## Effect of shear strain between [100] and [001] on the mean nearest-neighbour distance of TiO2 (P4_2/mnm), with a target value in view

I search for the shear strain between [100] and [001] that brings the mean nearest-neighbour distance of TiO2 (P4_2/mnm) to 1.938 Å ± 0.001 Å, calculating with PBEsol in Quantum ESPRESSO. The settings I can compute are limited to 0, +1.5, +3 and +4.5 %.

Run one, at 0 %: 1.943 Å. My first run used the setting at one end of the range, and its result came out too high. That leaves only settings on one side, so I ran +3 % next, which gives 1.934 Å. A straight line through the last two runs reaches the target at about +1.7 %. The nearest available setting is +1.5 %, which gives 1.938 Å. The value is close enough to 1.938 Å, so I end the search after three runs.